For HfTiNi2Si4 (Pm), I need the strain along [100] under uniaxial stress that brings the uniaxial stress to -3.6 GPa, within 0.4 GPa. The runs use PBE in VASP. Runs are possible at -2, -1, +1 and +2 % only.

At +2 % the result is 3.5 GPa.
I need to correct a value that is too high. Given that more stretching needs more tensile stress, the setting to try is -1 %. It yields -1.8 GPa.
A straight line through the last two runs reaches the target at about -2.0 %. The nearest setting available is -2 %, which gives -3.5 GPa.
This is close enough to -3.6 GPa. The search ends after three runs.